Sought is a crystal among 11 crystals that contain sulfur whose band gap lies within 0.1 eV of 1.5 eV. Calculations use PBE0@PBE in GPAW, one candidate after another. The crystal structures were relaxed beforehand with another method, PBE.

Each candidate's mean atomic mass is listed here:

```
candidate    structure  mean atomic mass (u)
Zn2HgS3         P6_3mc                  71.3
MgCdSeS            R3m                  61.9
Cd8Te3Se3S2         Pm                  98.9
ZnAl2S4         spinel                  35.4
KYS2              R-3m                  48.0
KBiS2             R-3m                  78.0
Sn4SeS7            R3m                  64.9
K2Al2SO3          R-3m                  26.5
WSO6               R-3                  39.0
CdHgS2             R3m                  94.3
LaLuSO2           P3m1                  75.6
```

Among crystals that contain sulfur, a higher mean atomic mass has mostly gone with a smaller band gap in earlier results, so the search uses this as a guide.

First comes LaLuSO2. Its band gap is 4.7 eV.

To bring the value down, CdHgS2 is taken next, since its mean atomic mass is higher (94.3 u). The result is 1.6 eV.

Match found. The search is complete after two runs.